## Finding the pressure that gives GaPO4 (P3_121) a chosen lattice parameter c

The task is to find the pressure that brings the lattice parameter c of GaPO4 (P3_121) to 10.83 Å, within 0.02 Å. Each run is an LDA calculation in VASP. Runs are available only at 0, 4, 8 and 16 GPa.

The first run, at 0 GPa, gives 10.96 Å.

At this point the value is too high. A known fact helps here: pressure usually shortens the lattice parameters. It points the search toward 4 GPa. The value for 4 GPa is 10.82 Å.

This falls within the tolerance. No further runs are needed.

Interpolation gives about 3.71 GPa as the setting for exactly 10.83 Å.